Search among films with (110) faces for a crystal with a given ionisation energy

To find an ionisation energy of 6.553 eV within 0.070 eV among 11 films with (110) faces, candidates are calculated one at a time with HSE03 in VASP. Structural relaxation was carried out beforehand with r2SCAN.

The table lists the band gap of each candidate from previous calculations.

| candidate | crystal structure | film | band gap (eV) |
|---|---|---|---|
| ZnO(110) | rock salt | 4.5 Å | 0.169 |
| AlP(110) | zinc blende | 13.5 Å | 1.610 |
| BAs(110) | zinc blende | 15.2 Å | 0.831 |
| ZrSnS4(110) | Imma | 5.1 Å | 2.017 |
| Si2GeC(110) | I-42d | 8.8 Å | 0.248 |
| Sn4PbSe5(110) | I4/mmm | 6.0 Å | 1.143 |
| InSb(110) | zinc blende | 9.2 Å | 1.190 |
| Ga3AsN2(110) | Cmc2_1 | 10.3 Å | 1.899 |
| BSb(110) | zinc blende | 9.2 Å | 0.675 |
| CuInS2(110) | I-42d | 7.8 Å | 1.553 |
| TlPbI3(110) | Cmcm | 4.4 Å | 2.156 |

Earlier results for films with (110) faces show that those with a larger band gap mostly have a higher ionisation energy, which guides the choice. The first candidate, InSb(110), gives 4.837 eV. Too low. The next candidate has a larger band gap: TlPbI3(110), at 2.156 eV, gives 6.506 eV. This is the crystal sought, and the search ends.